This search goes through 12 films that contain cadmium looking for a band gap of 0.6 eV (tolerance 0.1 eV). Each candidate is calculated on its own, using PBEsol in the unnamed plane-wave code.

For a start, here is the mean nearest-neighbour distance of each candidate from earlier calculations.

| candidate | crystal structure | film | mean nearest-neighbour distance (Å) |
|---|---|---|---|
| Zn2CdRu(100) | – | 7 Å, Cd at the surface | 2.5896 |
| ZnCd2Hg3Te3S3(010) | Cm | 13.0 Å | 2.5036 |
| Cd2SeS(110) | – | 8 Å, S at the surface | 2.5738 |
| CdCN2(11-20) | R-3m | 5.3 Å | 1.4698 |
| Zn2CdSe3(10-10) | P6_3mc | 3.5 Å | 2.4027 |
| MgZnCdP2(11-20) | – | 8 Å, Cd at the surface | 2.4900 |
| Cd4HgTe5(100) | I-4 | 20.5 Å | 2.7602 |
| Zn2Cd2HgS5(11-20) | R3m | 4.0 Å | 2.3364 |
| Mg2ZnCdO4(11-20) | P3m1 | 5.0 Å | 1.9383 |
| Mg3Cd2O5(010) | Immm | 4.4 Å | 2.1454 |
| ZnCdTe2(010) | Cm | 11.1 Å | 2.6474 |
| CdF2(110) | fluorite | 15.2 Å | 2.2958 |

Earlier work on films that contain cadmium suggests a rule of thumb: where the mean nearest-neighbour distance is larger, the band gap is mostly smaller. We follow it here.

1. We started with Zn2CdRu(100). Its band gap comes out at 0.0 eV.
2. That falls short. Trying a smaller mean nearest-neighbour distance with Zn2CdSe3(10-10) (2.4027 Å) gives 1.9 eV.
3. A straight line through the last two results puts the target at a mean nearest-neighbour distance of about 2.5306 Å. Of those left, ZnCd2Hg3Te3S3(010) (2.5036 Å) is closest, and it gives 0.5 eV.

That settles it: this is the crystal we were looking for.